Which of 10 crystals of space group Pmm2 has a formation energy of -2.06 eV/atom, to within 0.10 eV/atom, is determined by calculating one candidate after another with SevenNet-l3i5 in SevenNet.

The following table gives the known mean atomic mass of each candidate.

<table>
<tr><th>candidate</th><th>mean atomic mass (u)</th></tr>
<tr><td>GaCu6Ge</td><td>65.5</td></tr>
<tr><td>Ti2SnPb3O9</td><td>65.3</td></tr>
<tr><td>Al4NiRh2Ir</td><td>70.6</td></tr>
<tr><td>TaWMo2As2P2</td><td>96.1</td></tr>
<tr><td>ZrTiPb2O6</td><td>64.9</td></tr>
<tr><td>KScTi2O6</td><td>27.6</td></tr>
<tr><td>Zn4Te3S</td><td>84.5</td></tr>
<tr><td>BaHf2PbO6</td><td>79.8</td></tr>
<tr><td>TiNbW2Si4</td><td>77.6</td></tr>
<tr><td>SrCaHfTiO6</td><td>45.0</td></tr>
</table>

Among crystals of space group Pmm2, earlier results indicate that the formation energy is mostly higher where the mean atomic mass is higher. This trend was used in selecting candidates.

1. The first candidate is Al4NiRh2Ir, for which a formation energy of -0.97 eV/atom is obtained.
2. With the result above the target, SrCaHfTiO6 is selected next for its lower mean atomic mass of 45.0 u. This yields -3.22 eV/atom.
3. Based on a straight line through the last two values, the target lies at a mean atomic mass of approximately 58.2 u. The closest candidate not yet calculated is ZrTiPb2O6, at 64.9 u, and its result is -2.35 eV/atom.
4. From a linear estimate, a mean atomic mass of about 71.5 u is expected to give the target. The calculation is therefore performed for GaCu6Ge (65.5 u), the closest remaining candidate, giving -0.06 eV/atom.
5. Since the value is too high, the search moves to a lower mean atomic mass. For Ti2SnPb3O9, with 65.3 u, -2.01 eV/atom is obtained.

This crystal is thus the one sought, and no further candidates were calculated. In total, five runs were made.